Which of 8 crystals that contain bismuth has a Debye temperature of 282.0 K, to within 10.0 K? We calculate the Debye temperature for one candidate at a time, using PBEsol in VASP. Earlier calculations give the mean nearest-neighbour distance for every candidate, as shown here.

```
candidate           mean nearest-neighbour distance (Å)
Mg3BiSb (C2/m)                                     2.90
RbZnBi (P4/nmm)                                    3.11
KSnBi (P6_3mc)                                     3.19
BaLiBi (P-6m2)                                     3.10
NaTi2BiO6 (P4/mmm)                                 2.07
Ca2TaBiO6 (C2/m)                                   2.09
Nb6BiSb (Pm-3)                                     2.69
Bi2SO2 (P-3m1)                                     2.46
```

Earlier results for crystals that contain bismuth show that those with a larger mean nearest-neighbour distance mostly have a lower Debye temperature. We use this to guide our choice. The first candidate is Ca2TaBiO6. Its Debye temperature comes out as 400.9 K. Since the value is too high, we look for a larger mean nearest-neighbour distance. Bi2SO2 has 2.46 Å, and its result is 283.7 K. That falls within the tolerance, so the search among the crystals is complete.